Selection from crystals of space group I4/mmm by elastic constant C11

The aim is to find, among 12 crystals of space group I4/mmm, one with an elastic constant C11 of 108.8 GPa, within 20.0 GPa. Candidates are calculated one by one with MACE-MPA-0 in MACE.

Candidates and their mean nearest-neighbour distance, from prior calculations:

```
candidate	mean nearest-neighbour distance (Å)
WSi2	2.62
Bi2TeO2	2.58
Fe2Au3	2.74
TiNb2CN2	2.13
SrGa2Pd2	2.72
HfCr2N3	2.01
Ni2Pd	2.52
MoSi2	2.61
Al4Sn	2.87
Zn3N2	2.00
CoCu2	2.50
LiAl3	2.84
```

Earlier results for crystals of space group I4/mmm show that those with a larger mean nearest-neighbour distance mostly have a lower elastic constant C11. This guides the choice.

The first candidate is WSi2, with a calculated elastic constant C11 of 536.1 GPa.

This is too high, so the next candidate has a larger mean nearest-neighbour distance: Al4Sn, with 2.87 Å. It gives 87.6 GPa.

The straight line through the last two results reaches the target at a mean nearest-neighbour distance of about 2.86 Å, and LiAl3 (2.84 Å) is closest among those left. It gives 96.7 GPa.

It matches the target of 108.8 GPa. Search complete after three runs.